**Finding a crystal with a given formation energy among crystals of space group I4mm that contain phosphorus**

The aim of this search is to find which of 12 crystals of space group I4mm that contain phosphorus has a formation energy of -0.6807 eV/atom, within 0.0200 eV/atom. The formation energy is calculated with MACE-MPA-0 in MACE for one candidate at a time.

Earlier calculations give the mean nearest-neighbour distance for each candidate, as shown in the following table.

| candidate | mean nearest-neighbour distance (Å) |
|---|---|
| SrPI | 2.73 |
| BaFe2AsP | 2.45 |
| BaFe2SbP | 2.49 |
| Ba4BiPSe | 3.13 |
| BaNi2AsP | 2.49 |
| Sr4BiSb4P3 | 2.74 |
| BaFe2BiP | 2.51 |
| Ca4SbPO | 2.59 |
| Sr4Pd8BiSbAs4P2 | 2.70 |
| Ba4BiPS | 3.10 |
| SrPCl | 2.55 |
| CaFe2AsP | 2.38 |

For crystals of space group I4mm that contain phosphorus, it is known from earlier results that the mean nearest-neighbour distance and the formation energy mostly move in opposite directions: those with a larger mean nearest-neighbour distance tend to have a lower formation energy. This served as a guide in choosing.

Starting with SrPI, the calculated formation energy is -0.7927 eV/atom. With the result too low, Ca4SbPO is chosen next for its smaller mean nearest-neighbour distance of 2.59 Å. It gives -1.6923 eV/atom. For Ca4SbPO, the value moved away from the target rather than towards it. The mean nearest-neighbour distance therefore does not determine the outcome on its own, and the search goes on. With the result too low, BaFe2AsP is chosen next for its smaller mean nearest-neighbour distance of 2.45 Å. It gives -0.6713 eV/atom. The result agrees with the target of -0.6807 eV/atom within the tolerance, and the search among the crystals ends here.